Adjusting biaxial strain in the (100) plane to reach a set density for Sr3SiO (Imma)

For Sr3SiO (Imma), the biaxial strain in the (100) plane giving a density of 3.92 g/cm³ within 0.01 g/cm³ is sought by calculation (HSE06, VASP). Only the following settings are open for runs: -0.5, 0, +0.5 and +1 %.

Starting at 0 %, the result is 3.98 g/cm³. Current value: too high. Since stretching a crystal usually lowers its density, the next setting is +1 %. Result: 3.92 g/cm³. The target was 3.92 g/cm³, and this result is within tolerance. Done.